The task is to find the biaxial strain in the (0001) plane at which Li2ZrF6 (P-31m) has an in-plane stress of -0.8 GPa, within 0.1 GPa, using CHGNet 0.3.0 in the chgnet package. The choice is limited to -1, -0.5, +0.5 and +1 %, since runs are possible only there.

The first run, at +0.5 %, gives 0.4 GPa. -1 % comes next and gives -0.8 GPa. It was chosen because the value so far is too high and more stretching needs more tensile stress. The search therefore ends, since the result is within the tolerance.